Question: at which pressure does the volume per atom of Ge2Pb5C3 (P3m1) reach 21.939 Å³, within 0.030 Å³? I answer it with PBEsol calculations in GPAW 26.7.0. Runs are possible at 0, 0.5, 1 and 1.5 GPa only, so I have to work with those points.

I start at 0 GPa, which gives 22.624 Å³. The last result is too high, and pressure lowers the volume per atom. I therefore chose 0.5 GPa as the next setting. Result: 22.407 Å³.

Taking the last two points as a straight line puts the target at roughly 1.58 GPa, so I go to 1.5 GPa, the nearest setting. It gives 21.959 Å³. The result matches the target of 21.939 Å³ closely enough, so I end the search.